Which of 14 crystals that contain cobalt has a net spin moment per atom of 0.19 μB, within 0.04 μB? We calculate the net spin moment per atom with vdW-DF-cx in SIESTA, one candidate at a time. The crystal structures come from an earlier relaxation with PBE. The table below lists the density of states near the Fermi level of every candidate, taken from earlier calculations.

```
candidate  structure  DOS within 0.2 eV of the Fermi level (states/eV per atom)
SrCo2As2      I4/mmm                                                      0.719
Co2NiRu3       P-3m1                                                      1.398
Fe3Co2Ni       P-3m1                                                      1.245
La2FeCoO6     P4/mmm                                                      0.565
Co3NiB2         Fmm2                                                      1.223
CoNi3Pd2        Amm2                                                      1.400
CoCu        I4_1/amd                                                      0.993
Al5CoAg2       P-3m1                                                      0.452
CoCu         WC type                                                      1.098
TiAlCoIr        P4mm                                                      0.837
Co3Cu2          Immm                                                      1.063
ZrHfCo6B        P4mm                                                      0.813
Mn3CoSi4          R3                                                      0.732
Al5CoNi4        P4/m                                                      0.510
```

Earlier results for crystals that contain cobalt guide the search. In these crystals, the net spin moment per atom is mostly larger when the density of states near the Fermi level is higher.

Starting with CoCu (WC type), we find a net spin moment per atom of 0.81 μB. Since the value is too high, we choose SrCo2As2, with a lower density of states near the Fermi level of 0.719 states/eV per atom. The calculation gives 0.19 μB. This crystal is therefore the one the search looks for.